The maximum zone-centre phonon frequency without LO shift of AlGaInP3 (P3m1) depends on the biaxial strain in the (0001) plane. Runs with PBEsol in VASP 6.6.1 are used to find where it comes to 429 cm⁻¹, within 1 cm⁻¹. Runs can only be done at -2, -1, 0, +1 and +2 %. Nothing in between is available.

A first run at 0 % gives a value of 435 cm⁻¹. Too high so far, and one run alone gives no direction. At +2 %, the second run yields 429 cm⁻¹. The target of 429 cm⁻¹ is met within the tolerance, and the search finishes after two runs.